Among 10 crystals of space group P2_1, which one reaches a formation energy of −1.01 eV/atom, within 0.02 eV/atom? Candidates are calculated one by one with SevenNet-l3i5 in SevenNet.

Below is the mean atomic mass of each candidate, which is known in advance.

```json
[
  {"candidate": "Co2SiGe", "mean atomic mass (u)": 55},
  {"candidate": "Ni2AsPS2", "mean atomic mass (u)": 48},
  {"candidate": "Ga2FeCo", "mean atomic mass (u)": 64},
  {"candidate": "Ni2SiGe", "mean atomic mass (u)": 55},
  {"candidate": "FeCoSn2", "mean atomic mass (u)": 88},
  {"candidate": "FeCoGe2", "mean atomic mass (u)": 65},
  {"candidate": "Ir2SiGe", "mean atomic mass (u)": 121},
  {"candidate": "MnReGe2", "mean atomic mass (u)": 97},
  {"candidate": "Al2NiRu", "mean atomic mass (u)": 53},
  {"candidate": "MgZnSi2N4", "mean atomic mass (u)": 25}
]
```

Among crystals of space group P2_1, a higher mean atomic mass mostly goes with a higher formation energy, at least in earlier results. That is a useful guide here.

The first candidate is MnReGe2, and its formation energy comes out as −0.06 eV/atom. With the last result too high, MgZnSi2N4 follows (mean atomic mass 25 u, which is lower), and it gives −1.02 eV/atom. With that, the search is over, since this crystal meets the target within tolerance.